## Choosing one of the crystals of space group Pm by its lattice parameter b

The question here was which of the 8 crystals of space group Pm reaches a lattice parameter b of 4.1358 Å to within 0.0300 Å. I used rSCAN in GPAW and calculated the candidates one after the other.

For every candidate the mean atomic mass was known beforehand, as shown in the table.

```
candidate     mean atomic mass (u)
Al2Ga2Sb2AsP                  67.9
Al2Ga2AsP3                    45.2
AlGa2BN4                      29.2
GaIn3SbP3                     78.6
Ga4TeSeS2                     68.7
AlGa2InP4                     50.6
Ga2In2Sb2AsP                  89.8
Ni3PdSi4                      49.4
```

My choice was guided by a trend in earlier results for crystals of space group Pm: those with a higher mean atomic mass mostly also have a larger lattice parameter b.

The first candidate I calculated was Al2Ga2AsP3, and its lattice parameter b came out as 3.9081 Å.

The value was too low. I therefore picked AlGa2InP4, with a higher mean atomic mass of 50.6 u, and got 3.9313 Å.

Since the result was below the target, I moved to a higher mean atomic mass and tried Al2Ga2Sb2AsP (67.9 u), which gave 4.1464 Å.

So this is the crystal I was searching for, and I stopped at this point.